Mean nearest-neighbour distance of V12AlSn3 (Pmmm) as a function of biaxial strain in the (100) plane

We asked at which biaxial strain in the (100) plane the mean nearest-neighbour distance of V12AlSn3 (Pmmm) reaches 2.4478 Å, to within 0.0010 Å, and answered this with PET-OMat-S calculations in UPET. Only the settings 0, +0.75, +1.5 and +2.25 % are accessible in these calculations.

The first run, at 0 %, gives 2.4631 Å. Because the first run was made at an extreme setting and its value came out too high, the search can move in one direction only. With +1.5 %, the result is 2.4478 Å. The result falls within the tolerance, which completes the search after two runs.